**CaO (rock salt): setting the lattice parameter a by share of Ca replaced by Mg**

For CaO (rock salt), we search for the share of Ca replaced by Mg that gives a lattice parameter a of 4.83 Å, with a tolerance of 0.03 Å. The calculations use PBE+D3 in CP2K. Runs can only be done at the following settings: 0, 25, 50, 75 and 100 %.

Starting at 100 %, we obtain 4.26 Å. The first run used the setting at one end of the range, and its result was too low. That leaves only the settings on one side, so the next run uses 75 %, which gives 4.44 Å. A straight line through the last two runs reaches the target at about 21 %. The nearest setting available is 25 %, which gives 4.71 Å. A linear estimate from the last two runs points to about 3 %. We take 0 %, the closest available setting, and get 4.82 Å. That falls within the tolerance, so the search is finished.